We want to find the strain along a shortest lattice vector under uniaxial stress that brings the mean nearest-neighbour distance of GeSnSeS (single layer) to 2.533 Å, within 0.001 Å. The mean nearest-neighbour distance is calculated with PBEsol, using VASP. Calculations can be run only at the following settings: -1, 0, +1 and +2 %.

A first run at 0 % gives 2.529 Å. The value so far is too low. Since stretching a crystal usually moves its atoms apart, the next run moves to +1 %, which gives 2.534 Å. This is within the tolerance, so the search ends here after two runs.